We look for a crystal among 14 crystals of space group P4/mmm with an isotopically pure lattice thermal conductivity at 300 K of 25 W/(m K). A result within 1 W/(m K) counts. Each candidate is calculated on its own with PBEsol in VASP.

The table below lists the transverse speed of sound of each candidate. These values come from earlier calculations.

| candidate | transverse speed of sound (km/s) |
|---|---|
| CsMg4P3 | 2.8 |
| Na2BrCl | 2.2 |
| LuBi2ClO4 | 2.2 |
| LuBi2IO4 | 2.2 |
| CaHgF4 | 2.1 |
| CsCd4P3 | 1.8 |
| Li4SeS | 3.6 |
| Na4SeS | 2.7 |
| K2PdCl4 | 1.7 |
| LuBi2BrO4 | 2.2 |
| K2PtCl4 | 1.5 |
| SrCaS2 | 3.4 |
| GaAlN2 | 5.6 |
| CaMgS2 | 4.1 |

Among crystals of space group P4/mmm, a higher transverse speed of sound mostly goes with a higher isotopically pure lattice thermal conductivity at 300 K. This is known from earlier results. It guided my choice.

First we calculate K2PtCl4. It gives 1 W/(m K).

Since the result is too low, we look for a higher transverse speed of sound. GaAlN2 has 5.6 km/s. Its result is 25 W/(m K).

It meets the target within the tolerance. The search needed two runs to find this crystal.